**Al2AsP (P3m1): strain along [0001] under uniaxial stress required for a target mean nearest-neighbour distance**

At which strain along [0001] under uniaxial stress does the mean nearest-neighbour distance of Al2AsP (P3m1) come to 2.402 Å, within 0.001 Å? This is determined with GFN1-xTB in tblite. Computations were restricted to 0, +1, +2 and +3 %.

The first run, at +3 %, gives 2.409 Å. As stretching a crystal usually moves its atoms apart and the result so far is too high, the search moves to +1 %, giving 2.402 Å. This lies within tolerance, so the search stops after two runs.